# Which biaxial strain in the (0001) plane gives AlGa5P6 (P3m1) the wanted minimum direct gap

At which biaxial strain in the (0001) plane does the minimum direct gap of AlGa5P6 (P3m1) reach 2.20 eV, within 0.02 eV? We answer this with HSE06@PBE calculations in GPAW. All calculations use structures relaxed beforehand with PBE. The available runs cover -1, -0.5, 0, +0.5 and +1 % and no other settings.

The first run, at 0 %, gives 2.14 eV.
Too low, and with only one run the right direction is unclear, so we probe -0.5 %, which returns 2.23 eV.
Both neighbouring settings, -0.5 % and 0 %, miss the tolerance, although their results lie on either side of the target of 2.20 eV. Of the two, -0.5 % is closer, with 2.23 eV. A linear estimate puts the target at about -0.33 %.